The aim is to find the strain along [11-20] under uniaxial stress that brings the transverse strain of ZnO (wurtzite) to -0.566 % with a tolerance of 0.060 %. Calculations are carried out at the PBE+D3 level in SIESTA 5.4.2. Runs are available exclusively at -1.5, -0.75, +0.75 and +1.5 %, and no intermediate settings were examined.

At -0.75 %, the first run returns 0.273 %.

The result to date is too high. It is established that a crystal that is stretched in one direction usually shrinks across it, so the search continues with +1.5 %, for which a value of -0.578 % is obtained. As this matches -0.566 % within the tolerance, the procedure is complete after two runs.